At what biaxial strain in the (010) plane does Al3GaCd2S8 (C2) reach a volume per atom of 22.35 Å³, to within 0.03 Å³? I run PET-OMAD-S calculations in UPET 0.3.1 to answer that. I can run the calculations at 0, +1.5, +3 and +4.5 % and at no other settings.

At 0 %, the first run comes out at 22.10 Å³. So far the value comes out too low. I choose +1.5 % next because stretching a crystal usually gives it more volume, and it gives 22.35 Å³. It falls within the tolerance, which ends the search after two runs.